The aim of this part of the work was to locate the biaxial strain in the (100) plane for which the band gap of HfSeS (P2/m) equals 0.46 eV within a tolerance of 0.03 eV. The calculations were carried out with r2SCAN in VASP 6.6.1. The crystal structures used in these calculations had been relaxed beforehand with PBE+D3(BJ). Since runs are possible only at -3, -1.5, 0, +1.5 and +3 %, the answer is restricted to these values.

The search started from 0 %, which gives a value of 0.72 eV. The result lies above the target. Because one run alone does not indicate the direction of change, we carried out a second calculation at +3 %, which yields 0.85 eV. Since the change went the wrong way, the following run was placed on the opposite side, at -1.5 %. It gives 0.48 eV. The result is thus within the tolerance, and the search concluded after three runs in total.

All calculations referred to in the preceding paragraphs are gathered in the table below, listed chronologically.

```json
[
  {"strain (%)": 0, "band gap (eV)": 0.72},
  {"strain (%)": 3, "band gap (eV)": 0.85},
  {"strain (%)": -1.5, "band gap (eV)": 0.48}
]
```